Finding a crystal with a chosen minimum direct gap among crystals that contain zinc

Calculations with PBE in Quantum ESPRESSO 7.5 are used to find which of 10 crystals that contain zinc reaches a minimum direct gap of 3.8 eV, within 0.1 eV. We go through the candidates one by one. The crystal structures were relaxed beforehand with PBEsol, a different method from the one used for these values. The mean atomic mass is already known for every candidate. It is listed below.

```
candidate	mean atomic mass (u)
ZnAlGaO4 (R3m)	32
MgZnO2 (C2/m)	30
Mg3ZnO4 (C2/m)	25
ScZnInO4 (R3m)	41
MgZn2CdO4 (Pm)	41
MgZnHF3 (Cmcm)	25
MgZn5O6 (R3)	37
ZnCd2Te2Se (P3m1)	104
Zn2SeS (P6_3mc)	60
ZnSiO3 (R32)	28
```

In earlier results for crystals that contain zinc, crystals with a higher mean atomic mass mostly show a smaller minimum direct gap. The choice of candidate follows this trend.

We begin with ZnAlGaO4. Its minimum direct gap comes out as 2.0 eV. The result falls short of the target. So we look for a lower mean atomic mass and take Mg3ZnO4, with 25 u. Its result is 3.8 eV. The result lies within the tolerance, so we have found the crystal we wanted after two runs.